This entry seeks a crystal with an elastic constant C13 of 37.1 GPa, within 2.0 GPa, among 9 crystals that contain phosphorus. Each candidate is calculated in turn with PET-OMat-S, using UPET. The following table gives, for each candidate, the volume per atom as found in earlier calculations.

```
candidate   structure  volume per atom (Å³)
CdRuP2            R3m                  21.2
Al6PN5           P3m1                  11.9
Al2In3P5          R3m                  24.1
Hf3P2S3         P-62m                  19.6
BaPd2AsP         P4mm                  22.0
Al4PN3            R3m                  12.6
AlIn4Sb2P3        R3m                  29.0
Al3As8P3          P-6                  26.2
NbAgP2           R-3m                  17.1
```

In earlier results for crystals that contain phosphorus, those with a larger volume per atom have mostly shown a lower elastic constant C13. The search makes use of this. The first candidate is NbAgP2, with an elastic constant C13 of 59.6 GPa. The result exceeds the target. The next candidate is therefore BaPd2AsP, whose volume per atom is larger at 22.0 Å³, and it yields 43.8 GPa. Drawing a straight line through the two latest results gives a volume per atom of roughly 24.1 Å³. Al2In3P5, with 24.1 Å³, is nearest among those remaining and returns 35.7 GPa. As the value meets the target of 37.1 GPa within the tolerance, the search ends with this crystal.